Biaxial strain in the (001) plane needed for the target mean nearest-neighbour distance of Cr3Si (Pm-3n)

The task is to find the biaxial strain in the (001) plane giving Cr3Si (Pm-3n) a mean nearest-neighbour distance of 2.296 Å, to within 0.001 Å. Runs are done with AM05 in VASP. The available settings are limited to 0, +1, +2 and +3 %.

Run 1 at 0 % gives 2.291 Å. The value so far is too low. Since stretching a crystal usually moves its atoms apart, the next run used +1 %, which gave 2.296 Å. The result meets the target of 2.296 Å within tolerance, and the search is complete.